**Search among crystals that contain niobium for a target Young's modulus**

Target: a Young's modulus of 427 GPa, within 10 GPa. Candidates: 11 crystals that contain niobium. Method: PET-MAD-S 1.6 in UPET, one candidate per run. Known values of the formation energy, from previous calculations, for all candidates:

| candidate | formation energy (eV/atom) |
|---|---|
| TiNbB (P3m1) | -0.3200 |
| Ta2NbWC4 (R3m) | -0.4885 |
| NbMoCN (Pmm2) | -0.6781 |
| ZrHf3Nb2N6 (P3m1) | -1.6882 |
| HfNb3Si8 (C222) | -0.5184 |
| Nb3Al2W3 (Pmm2) | -0.1427 |
| SrTaNb2C6 (Cm) | -0.0465 |
| Nb2W3 (I4/mmm) | -0.0199 |
| NbSi2 (P6_222) | -0.5341 |
| NbVSiC (R3m) | -0.4923 |
| MgNb6In (Pm-3) | 0.0975 |

Earlier results for crystals that contain niobium show that those with a higher formation energy mostly have a lower Young's modulus. This guides the choice of candidates.

Run 1: Nb3Al2W3, with a Young's modulus of 258 GPa. The value is too low. The candidate NbMoCN has a lower formation energy, -0.6781 eV/atom, and its result is 431 GPa. The search ends with this crystal.